We want to find the pressure at which Si5SnC6 (C2) has a change in volume per atom of -4.282 %, give or take 0.300 %. To do so, we run calculations with r2SCAN in GPAW. Only the following settings can be computed: 5, 10, 15 and 20 GPa.

The search opens at 5 GPa, with a result of -2.268 %. The first run already used a setting at one end of the available range, and its result came out too high. That leaves only settings on one side to try, so the next run uses 10 GPa. It gives -4.304 %. That result lies within the tolerance, and the search ends here, after two runs.